To determine the biaxial strain in the (001) plane that gives ZrHf2C3 (Cmcm) a density of 10.92 g/cm³ (within 0.02 g/cm³), I performed calculations with PBE in GPAW 26.7.0. The available data are limited to the settings -2.4, -1.6, -0.8 and 0 %.

I started the search at 0 %, where the value comes out as 10.51 g/cm³.

The search has so far produced a value that is too low. As stretching a crystal usually lowers its density, the setting to try next is -0.8 %. Its result is 10.65 g/cm³.

On a linear estimate from the last two runs, the target lies at about -2.34 %. The next run was therefore at -2.4 %, which is as close as the settings allow, and it gives 10.92 g/cm³.

The result falls within the tolerance, and three runs were enough to reach it.